**Which value of the pressure brings ZrN (rock salt) to the wanted density**

I wanted to find the pressure at which ZrN (rock salt) has a density of 7.39 g/cm³ (tolerance 0.01 g/cm³), so I ran the chgnet package with CHGNet 0.3.0 at several settings. Of all the settings, only 0, 2, 4, 6 and 8 GPa are open to me for runs.

At 0 GPa, the first result was 7.11 g/cm³. The last result was too low, and since pressure raises the density, 2 GPa was the sensible next setting. That run gave 7.19 g/cm³. That moved toward the target, though not enough. I continued to 6 GPa and got 7.32 g/cm³. Following a straight line through the last two results, I expected the target near 8.2 GPa. So I tried 8 GPa, the nearest setting, and got 7.39 g/cm³. This is close enough to 7.39 g/cm³, and the search ended with that run.